# GeSe (rock salt): the pressure needed for a wanted density

Using LDA in the unnamed plane-wave code, I look for the pressure at which GeSe (rock salt) reaches a density of 6.16 g/cm³, within 0.01 g/cm³. I can run calculations only at the following settings: 0, 0.5, 1 and 2 GPa.

My first run is at 0 GPa. It gives 6.00 g/cm³. So far the result is too low. Because pressure raises the density, the next run used 0.5 GPa. It gives 6.04 g/cm³. A straight line through the last two runs reaches the target at about 2.00 GPa. The nearest available setting is 2 GPa, which gives 6.16 g/cm³. The value is close enough to 6.16 g/cm³, so I end the search after three runs.